The question was at which pressure the longitudinal speed of sound of BaSnO3 (cubic perovskite) reaches 7.203 km/s, to within 0.050 km/s. I've tried to answer it with PBEsol calculations in Quantum ESPRESSO. Bear in mind that the only settings available for runs are 0, 5, 10 and 20 GPa.

The first run, at 0 GPa, gave 6.265 km/s. The opening run took the setting at one limit of the range and fell short. Every remaining candidate therefore lay on one side, and 10 GPa came next, giving 6.800 km/s. Fitting a straight line to the last two runs points to about 17.5 GPa. The run at 20 GPa, as close to that as the settings allow, gave 7.228 km/s. That falls within the tolerance, so no further runs were needed.